### Searching over the strain along [110] under uniaxial stress for a target mean nearest-neighbour distance in Ge (diamond)

At what strain along [110] under uniaxial stress does the mean nearest-neighbour distance of Ge (diamond) reach 2.4512 Å, to within 0.0003 Å? We answer this with calculations using Tersoff in LAMMPS 22 Jul 2025. The set of available settings is limited to -1, 0, +1 and +2 %.

The first calculation is made at 0 % and gives 2.4494 Å. The value so far is too low. Since stretching a crystal usually moves its atoms apart, the next setting should be +1 %, which gives 2.4502 Å. A straight line through the last two runs reaches the target at about +2.2 %. The nearest available setting is +2 %, which gives 2.4510 Å. This is within the tolerance, so the search stops here.